Finding the thickness of a hydrogen-capped film with (110) faces that gives C (diamond) the wanted minimum direct gap

The question is simple to state: what thickness of a hydrogen-capped film with (110) faces gives C (diamond) a minimum direct gap of 2.12 eV, to within 0.02 eV? Calculations with PBE in the unnamed plane-wave code provide the answer. The settings at which I am able to carry out runs are 3.8, 6.3, 8.8 and 11.4 Å.

I start with a run at 6.3 Å and obtain 2.28 eV. The value so far is too high, but I do not yet know which way to go. A second run at 11.4 Å gives 2.06 eV. The runs at 6.3 Å and 11.4 Å bracket the target. A run at 8.8 Å, in between, gives 2.12 eV. This is within the tolerance, so the search ends here.

I collect every run described above in the following table, in the order in which they were made.

<table>
<tr><th>thickness (Å)</th><th>minimum direct gap (eV)</th></tr>
<tr><td>6.3</td><td>2.28</td></tr>
<tr><td>11.4</td><td>2.06</td></tr>
<tr><td>8.8</td><td>2.12</td></tr>
</table>